### A target density among crystals of four elements

The aim is a density of 6.5 g/cm³, within 0.2 g/cm³, among 13 crystals of four elements. Each candidate gets its own PBEsol calculation in VASP 6.6.1. Known mean atomic mass for all candidates:

| candidate | mean atomic mass (u) |
|---|---|
| SrHfCd4Sb4 (P2/m) | 120.28 |
| MgCdAs2O7 (C2) | 36.23 |
| MgCu2GeSe4 (I-4) | 67.49 |
| AlGa2InP4 (R3m) | 50.64 |
| La2ScTiO6 (R-3) | 46.66 |
| ZrAlW2C4 (C2/m) | 66.74 |
| GePb4Te4Se (R3m) | 149.08 |
| Al2In4P3N3 (Cm) | 54.02 |
| Ba2YBiO6 (P4/mmm) | 66.85 |
| In5CuAgSn (P4mm) | 108.03 |
| TiTaNbC3 (P3m1) | 59.63 |
| TiGe4SnO12 (C2) | 36.06 |
| ReWMo2O12 (I4mm) | 47.12 |

For crystals of four elements, past results show a higher mean atomic mass usually together with a higher density. Candidates are picked accordingly. The search starts with TiGe4SnO12, whose density comes out at 4.5 g/cm³. The result lies below the target, so the search moves to a higher mean atomic mass. MgCu2GeSe4, at 67.49 u, gives 5.0 g/cm³. With the value too low, In5CuAgSn comes next for its higher mean atomic mass of 108.03 u, and it gives 8.1 g/cm³. No crystal found for the target of 6.5 g/cm³. According to the guiding rule and the results collected, a suitable crystal would have its mean atomic mass somewhere from 67.49 u to 108.03 u. None of the remaining untried candidates has a mean atomic mass in that window. Closest was MgCu2GeSe4, at 5.0 g/cm³.